## Searching crystals of space group C2 for a target transverse speed of sound

Among 14 crystals of space group C2, one with a transverse speed of sound of 3.210 km/s (tolerance 0.050 km/s) is sought. Each candidate is calculated in turn with GFN1-xTB in tblite 0.8.0.

Already available for all candidates is the mean atomic mass:

```
candidate,mean atomic mass (u)
Al3Ga4As7,63.2
Ga3In2P5,59.4
Zr3HfSe7S,86.4
Al4GaInAs2P4,47.2
Al2Ga4As3P3,54.2
Al2Ga2SbAsP2,56.5
Si5Ge6Sn,57.9
In7As2P5,79.2
Si3Ge5Sn2C10,40.2
HfTi5C2N2,47.0
TaSi5Ge6,63.1
In2AsP,83.9
Al2Ga3InP6,47.0
AlGa3In6P10,61.7
```

Earlier results for crystals of space group C2 show that those with a higher mean atomic mass mostly have a lower transverse speed of sound. This guides the choice.

In7As2P5 comes first and yields 2.074 km/s. Below the target, so a lower mean atomic mass is needed: Al2Ga4As3P3, at 54.2 u, gives 2.882 km/s. Too low. Next is HfTi5C2N2, whose mean atomic mass is lower (47.0 u). Result: 3.225 km/s. The result meets 3.210 km/s within the tolerance, and this crystal is the one looked for.